## The share of Sn replaced by Ge at which SiSnC2 (R3m) reaches a target lattice parameter a

This entry records a search for the share of Sn replaced by Ge that brings the lattice parameter a of SiSnC2 (R3m) to 3.163 Å, with a tolerance of 0.009 Å. Each run uses PET-MAD-S 1.6 in UPET 0.3.1. Calculations are available only at 0, 25, 50, 75 and 100 %.

At 75 %, the first calculation gives 3.206 Å. The value is above the target. One run alone does not indicate the direction, so a second is made at 100 %, giving 3.157 Å. As this is within the tolerance around the target, the search ends. By interpolation, a value of exactly 3.163 Å corresponds to about 96.9 %.